The target is a lattice parameter a of 6.315 Å for VSn3O8 (Immm), to within 0.010 Å. Runs with r2SCAN in VASP 6.6.1 at different values of the share of Sn replaced by Nb are used to locate it. The calculations are restricted to the following settings: 0, 33.3, 66.7 and 100 %.

The initial setting is 33.3 %, and it gives 6.243 Å.

This is too low, and a single run does not show which way to go. A second run at 0 % gives 6.318 Å.

Since this matches the target of 6.315 Å within the tolerance, no further runs are needed.

Between the runs, the interpolated setting for exactly 6.315 Å is about 1.3 %.